**Locating a crystal of required in-plane Young's modulus among single layers**

Problem: from 14 single layers, find a crystal with an in-plane Young's modulus of 67.33 N/m (tolerance 3.00 N/m). The in-plane Young's modulus is computed with PBE in GPAW for one candidate at a time. Earlier calculations have already determined the mean nearest-neighbour distance of each candidate. These values are listed here.

```
candidate   mean nearest-neighbour distance (Å)
ZnCdBr4                                   2.687
ScSnSbSe4                                 2.813
Ga2TeSe                                   2.526
BiSbI6                                    3.068
AsI3                                      2.894
GeSn2S6                                   2.483
W2TeSe3                                   2.577
PtSe2                                     2.529
GeSn2Se6                                  2.633
HfS2                                      2.558
ZnCdI4                                    2.913
ZrHfSnS6                                  2.571
Ga6TeSe3S2                                2.463
GeSn2Te6                                  2.870
```

For single layers, earlier results suggest that a larger mean nearest-neighbour distance usually comes with a lower in-plane Young's modulus, so the choice follows that trend.

We start with GeSn2S6, which gives 71.07 N/m. The last value is too high. Choosing a larger mean nearest-neighbour distance leads to PtSe2, with a mean nearest-neighbour distance of 2.529 Å, which gives 66.04 N/m. PtSe2 meets the target with 66.04 N/m, after two runs.